### Setting the lattice parameter a of SrMg2Bi2 (P-3m1) by share of Bi replaced by Sn

Calculations with PET-OMAD-S+D3(BJ) in UPET 0.3.1 are used to locate the share of Bi replaced by Sn at which the lattice parameter a of SrMg2Bi2 (P-3m1) equals 4.7056 Å to within 0.0020 Å. Runs are available only at 0, 8.33, 16.67 and 25 %.

A first calculation at 0 % yields 4.7118 Å. The starting run, at the edge of the range, returned a value above the target. This leaves settings on a single side. The run with 16.67 % follows and yields 4.6981 Å. From the last two runs, a straight line places the target at roughly 7.5 %, so the nearest available setting, 8.33 %, is run next and gives 4.7050 Å. The result matches the target of 4.7056 Å within the tolerance, so the search stops after three runs.

The complete set of runs, in the order they were made, appears in the table below.

```
share replaced (%),a (Å)
0,4.7118
16.67,4.6981
8.33,4.7050
```